The goal is an ionisation energy of 8.210 eV, within 0.100 eV. The candidates are 9 films that contain germanium. We compute them one by one using PW91 in VASP 6.6.1. Before these calculations, the crystal structures had been relaxed. The method for that was PBE.

The table below lists the band gap for each candidate. These values come from earlier calculations.

```json
[
  {"candidate": "SnGeSiC(11-20)", "crystal structure": "P3m1", "film": "7.5 Å", "band gap (eV)": 0.2},
  {"candidate": "GeSe2(010)", "crystal structure": "Fdd2", "film": "16.1 Å", "band gap (eV)": 1.0},
  {"candidate": "Si3GeC2(100)", "crystal structure": "C2", "film": "10.2 Å", "band gap (eV)": 0.2},
  {"candidate": "SiGe3(10-10)", "crystal structure": "P6_3mc", "film": "10.4 Å, H-capped", "band gap (eV)": 0.8},
  {"candidate": "SiGeO4(100)", "crystal structure": "Cmmm", "film": "12.3 Å", "band gap (eV)": 2.6},
  {"candidate": "Mg2Ge(111)", "crystal structure": "antifluorite", "film": "3.7 Å", "band gap (eV)": 0.6},
  {"candidate": "GeSn(110)", "crystal structure": "zinc blende", "film": "8.8 Å, H-capped", "band gap (eV)": 0.5},
  {"candidate": "SiGe5(100)", "crystal structure": "Imm2", "film": "8.1 Å, H-capped", "band gap (eV)": 1.0},
  {"candidate": "GeO2(001)", "crystal structure": "P4_12_12", "film": "9.1 Å", "band gap (eV)": 1.9}
]
```

We can lean on earlier results for films that contain germanium. In those, the ionisation energy is mostly higher where the band gap is larger. So we pick candidates with that in mind. The search begins with SnGeSiC(11-20). Its ionisation energy is 4.593 eV. We fell short. So we pick GeO2(001), which has a larger band gap of 1.9 eV. The result is 8.141 eV. This is close enough to 8.210 eV. So this crystal is the one we wanted.